Our task is to find, among 11 crystals that contain lithium, a crystal whose band gap is 6.54 eV, within 0.30 eV. Each candidate is calculated in turn with LDA, using GPAW. The mean nearest-neighbour distance of each candidate is known from earlier calculations and is listed below.

\begin{tabular}{lrr}
\hline
candidate & structure & mean nearest-neighbour distance (Å) \\
\hline
NaLiCu2Se2 & P4mm & 2.573 \\
LiAuPd2 & Heusler & 2.663 \\
LiNbS2 & P6\_3/mmc & 2.470 \\
LiAlPI & R3m & 2.392 \\
CaLi2 & cubic Laves & 3.186 \\
LiGaO2 & R-3m & 2.031 \\
Li3Bi & Fm-3m & 2.840 \\
LiF & zinc blende & 1.850 \\
CaLiF3 & cubic perovskite & 1.973 \\
LiAl2Pt & Heusler & 2.597 \\
LiNbO3 & cubic perovskite & 2.101 \\
\hline
\end{tabular}

A useful guide comes from earlier results for crystals that contain lithium. Those with a larger mean nearest-neighbour distance mostly have a smaller band gap, so we pick candidates with this in mind.

1. First we calculate LiAl2Pt and find 0.00 eV.
2. We fall short of the target, so the next candidate is LiF, with a smaller mean nearest-neighbour distance of 1.850 Å. Its result is 7.64 eV.
3. A linear estimate from the last two results points to a mean nearest-neighbour distance of about 1.958 Å. Of those left, CaLiF3 is nearest at 1.973 Å. It gives 6.53 eV.

This crystal meets the requirement, which completes the search.